The goal is a mean nearest-neighbour distance of 2.791 Å, within 0.001 Å, for AlIn6Sb7 (R3m), and the setting we vary is the strain along [0001] under uniaxial stress. All runs use PBEsol+D3 in SIESTA 5.4.2. The calculations can only be carried out at -2, -1, 0, +1 and +2 %, so the answer has to come from among these settings.

At 0 %, the first calculation yields 2.783 Å. Our current value is too low. Physics points the way here: stretching a crystal usually moves its atoms apart. Following that, we moved to +2 % and obtained 2.791 Å. That is close enough to the target of 2.791 Å, and no further runs are needed.